Search over biaxial strain in the (001) plane for a chosen mean nearest-neighbour distance in SrZrO3 (Imma)

The mean nearest-neighbour distance of SrZrO3 (Imma) is to be brought to 2.181 Å (tolerance 0.001 Å) by varying the biaxial strain in the (001) plane. Each run uses rigid-ion Morse in LAMMPS 22 Jul 2025. Settings that can be run are limited to -2.4, -1.6, -0.8 and 0 %.

Initial setting -1.6 %. Result: 2.173 Å. Current value: too low. Since stretching a crystal usually moves its atoms apart, the next setting is -0.8 %. Result: 2.181 Å. The target was 2.181 Å, and this result is within tolerance. Done.